The aim was to find which of 13 films that contain tellurium had a work function of 4.721 eV, within 0.030 eV. The work function was calculated for one candidate at a time with PBEsol in the unnamed plane-wave code.

For each candidate, the mean nearest-neighbour distance from earlier calculations is given here.

```
candidate	crystal structure	film	mean nearest-neighbour distance (Å)
Cr2Te3(11-20)	R-3	10.2 Å	2.63
Pt2TeSe2S(010)	Cm	7.6 Å	2.41
GeSb2Te4(10-11)	R-3m	7.6 Å	2.82
Ti5Te2Se2(110)	C2/m	13.4 Å	2.57
RuTeSe(010)	Pmn2_1	6.2 Å	2.43
HfGeTe(100)	P4/nmm	9.6 Å	2.80
Pd3PtTe4(10-10)	P-3m1	7.2 Å	2.71
Ge2Pb3Te5(11-20)	–	11 Å, Ge at the surface	3.02
Ag6TeO6(11-20)	R-3	5.1 Å	2.04
CrIn2TeO8(010)	Cmmm	10.3 Å	1.95
PtTe(10-10)	NiAs type	11.0 Å	2.76
PtTeSe(10-10)	P-3m1	6.8 Å	2.56
Pd3PtTe2Se2(10-10)	–	7 Å, Se at the surface	2.66
```

For films that contain tellurium, earlier results indicated that the work function is mostly smaller where the mean nearest-neighbour distance is larger. This was used to pick candidates.

The search began with Pt2TeSe2S(010), whose work function came out as 5.064 eV. This was too high, so a crystal with a larger mean nearest-neighbour distance came next: Ti5Te2Se2(110), with a mean nearest-neighbour distance of 2.57 Å. It gave 3.592 eV. A linear estimate from the last two results placed the target near a mean nearest-neighbour distance of 2.45 Å. The closest remaining candidate was RuTeSe(010), at 2.43 Å, which gave 4.738 eV. This crystal met the target of 4.721 eV and was therefore the one sought.